This entry searches 10 crystals that contain aluminium for an effective hole mass of 4.2 mₑ. A deviation of 0.1 mₑ is accepted. Each candidate is calculated in turn with r2SCAN+rVV10 in the unnamed plane-wave code.

The band gap of every candidate is known from earlier calculations. It is listed below.

\begin{tabular}{lr}
\hline
candidate & band gap (eV) \\
\hline
Al3As2P (P3m1) & 1.68 \\
AlBN2 (Pmm2) & 3.19 \\
Al8Te2Se3S3 (P3m1) & 0.97 \\
Sc3AlGa4O12 (P1) & 3.84 \\
Al6AsN5 (R32) & 1.05 \\
AlInS3 (R3c) & 2.26 \\
YAlInN3 (P3m1) & 1.97 \\
AlGaAg2S4 (Ama2) & 0.61 \\
Al2Si2TeS (P2/m) & 1.27 \\
MgHfAl2O6 (P4/mmm) & 2.88 \\
\hline
\end{tabular}

Earlier results for crystals that contain aluminium show a trend. Those with a larger band gap mostly have a larger effective hole mass. This guides the choice of candidate.

The search starts with AlGaAg2S4. The result is 0.6 mₑ. The result falls short. Next comes Sc3AlGa4O12, with a larger band gap of 3.84 eV. The calculation gives 4.2 mₑ. The crystal matches the target within the tolerance. No further candidates are needed.